**Si5GeN8 (I-4): finding the biaxial strain in the (001) plane that gives the wanted minimum direct gap**

We look for the biaxial strain in the (001) plane at which the minimum direct gap of Si5GeN8 (I-4) reaches 5.266 eV, within 0.009 eV, and answer this with HSE06@PBE calculations in GPAW. Before these calculations, PBEsol relaxes all crystal structures. We restrict the search to -0.8, 0, +0.8 and +1.6 %, since the setup allows runs at these settings only.

The first run, at 0 %, gives 5.391 eV. Since the value is too high and one point gives no direction, we make a second run at -0.8 %. It yields 5.439 eV.

Drawing a straight line through the last two results, we expect the target at about +2.08 %. The closest setting we can use is +1.6 %, which gives 5.263 eV. This is within the tolerance, so the search ends.

The table below lists all runs described above, in the order in which we made them.

| strain (%) | minimum direct gap (eV) |
|---|---|
| 0 | 5.391 |
| -0.8 | 5.439 |
| 1.6 | 5.263 |